Picking one of the crystals of space group P3m1 that contain carbon by its transverse speed of sound

The task is to find, among 10 crystals of space group P3m1 that contain carbon, a crystal with a transverse speed of sound of 2.69 km/s give or take 0.09 km/s. We work through the candidates one by one, using MACE-MPA-0 in MACE 0.3.16. Earlier calculations provide the volume per atom of every candidate, as listed here.

| candidate | volume per atom (Å³) |
|---|---|
| Si3Ge2Sn2C3 | 17.1 |
| Nb2WCN2 | 10.7 |
| TiNbCN | 10.8 |
| GePb2C | 25.0 |
| Ti3Nb3C2N4 | 10.4 |
| TaCrWC | 13.3 |
| NbSi3C4 | 11.6 |
| ZrTaAlC | 15.7 |
| HfTaC | 15.0 |
| TaWMo2C4 | 10.6 |

Earlier results show that, for crystals of space group P3m1 that contain carbon, the transverse speed of sound is mostly lower where the volume per atom is larger. This is the rule we use to pick candidates.

First up is Ti3Nb3C2N4. Its transverse speed of sound is 4.54 km/s. We are too high, which points to a crystal with a larger volume per atom. With 17.1 Å³, Si3Ge2Sn2C3 fits, and it gives 2.73 km/s. This is the crystal that meets the target, found after two runs.